Suppose we need LaP (rock salt) with a lattice parameter a of 5.826 Å, within 0.008 Å. Which pressure achieves this? Calculations with LDA in CP2K will tell. Calculations are available only at the following settings: 0, 2, 4, 6 and 8 GPa.

We begin at 8 GPa and obtain 5.792 Å.
Recall that pressure usually shortens the lattice parameters. The value so far being too low, the next run takes 6 GPa, and the result is 5.827 Å.
Here the result meets the target within the tolerance, and the search is complete after two runs.